We searched among 9 crystals of space group P312 for one with a lattice parameter a of 5.1599 Å, within 0.0700 Å, calculating the lattice parameter a of one candidate at a time with MACE-MPA-0+D3(BJ) in MACE. For every candidate, the mean atomic mass had been known beforehand. The table below gave it.

| candidate | mean atomic mass (u) |
|---|---|
| CaSbAsO6 | 37.0 |
| SrMnWO6 | 46.9 |
| TiGeO4 | 30.7 |
| SiPbCl6 | 56.0 |
| SiGeO4 | 27.5 |
| Si3GeO8 | 23.7 |
| BiSbI6 | 136.5 |
| SnSiO4 | 35.1 |
| SrMnSeO6 | 35.3 |

Earlier data on crystals of space group P312 showed a higher mean atomic mass mostly paired with a larger lattice parameter a. The next candidate was chosen with this in mind.

The search started with SiPbCl6. Its lattice parameter a was 6.8515 Å.

Being too high, the result led to the choice of Si3GeO8, a crystal with a lower mean atomic mass of 23.7 u, which yielded 5.0600 Å.

Drawing a straight line through the last two results, we estimated that the target lay at a mean atomic mass of about 25.5 u. The closest remaining candidate was SiGeO4 (27.5 u), which gave 5.0903 Å.

The value was close enough to 5.1599 Å, and the search stopped with this crystal.